Here the question is which crystal among 10 crystals that contain strontium reaches a maximum zone-centre phonon frequency without LO shift of 289.69 cm⁻¹, within 10.00 cm⁻¹. We calculate the maximum zone-centre phonon frequency without LO shift candidate by candidate with PET-OMAD-S in UPET 0.3.1.

Earlier calculations already give the mean nearest-neighbour distance for each candidate, as listed in the following table.

```
candidate    structure  mean nearest-neighbour distance (Å)
Sr2LiCBr        P4/mmm                                2.584
Sr3SbP            Pmm2                                3.063
SrMg2InSn         I4mm                                2.994
SrSe         rock salt                                3.099
SrGaSb              R3                                2.814
Sr2TiNbSe6       P-3m1                                2.722
SrHg         CsCl type                                3.390
SrTe         rock salt                                3.304
Sr2CuWS6         Fm-3m                                2.532
SrBi3       Cu3Au type                                3.523
```

Since earlier results for crystals that contain strontium show that those with a larger mean nearest-neighbour distance mostly have a lower maximum zone-centre phonon frequency without LO shift, we let the mean nearest-neighbour distance guide our choice. Our first choice is Sr2CuWS6. Its maximum zone-centre phonon frequency without LO shift is 455.14 cm⁻¹. Since we are above the target, the next candidate should have a larger mean nearest-neighbour distance. We choose SrGaSb, whose mean nearest-neighbour distance is 2.814 Å, and get 216.30 cm⁻¹. From the last two results, a linear estimate gives a mean nearest-neighbour distance of roughly 2.727 Å. Among the candidates left, Sr2TiNbSe6 is nearest with 2.722 Å. The result is 292.09 cm⁻¹. The search among the crystals is complete, since this one meets the target of 289.69 cm⁻¹.